## Dependence of the mean nearest-neighbour distance of NiIrSi2 (Pmn2_1) on biaxial strain in the (001) plane

Target: a mean nearest-neighbour distance of 2.362 Å ± 0.001 Å for NiIrSi2 (Pmn2_1). Setting varied: biaxial strain in the (001) plane. Method: PET-OMAD-S in UPET 0.3.1. Runs are available only at -3, -1.5, 0, +1.5 and +3 %.

Run 1 at 0 %: 2.348 Å.

The last result is too low. Given that stretching a crystal usually moves its atoms apart, the search continues with +1.5 %. The result there is 2.356 Å.

The last two results, joined by a straight line, point to about +2.6 %. We run the nearest available setting, +3 %, and obtain 2.361 Å.

The value falls inside the tolerance, and the search ends here.

The runs described above are summarized below in chronological order.

| strain (%) | mean nearest-neighbour distance (Å) |
|---|---|
| 0 | 2.348 |
| 1.5 | 2.356 |
| 3 | 2.361 |